**Searching crystals of space group P3m1 for a target band gap**

In this example we had 10 crystals of space group P3m1 and wanted to find one with a band gap of 0.6 eV, within 0.1 eV. We calculated the band gap with PW91 in GPAW, one candidate at a time. Before these calculations, the crystal structures had been relaxed with PBEsol. Before starting, we collected the known mean atomic mass of each candidate in a table.

```
candidate  mean atomic mass (u)
MnFePt                   101.95
Zn2TeSe                   84.33
Co5Ni2Pt3                 99.73
AlGa7P8                   47.68
AlGa7N8                   39.19
Si7GeC8                   22.83
Hf2SiGeO8                 48.81
AlGaSiO                   35.20
YGa2InN4                  49.90
Cu5Au4Sn3                121.81
```

We used a trend seen in earlier results for crystals of space group P3m1: those with a higher mean atomic mass mostly had a smaller band gap. This guided which candidate we picked. Our first calculation was for Si7GeC8, which gave 2.0 eV. Too high. We moved to a crystal with a higher mean atomic mass and chose YGa2InN4, at 49.90 u. Its result was 0.8 eV. This was too high, so next we chose a crystal with a higher mean atomic mass: Zn2TeSe, whose mean atomic mass is 84.33 u. It gave 0.6 eV. The value lay within the tolerance, so this crystal was the one, and the search was complete after three runs.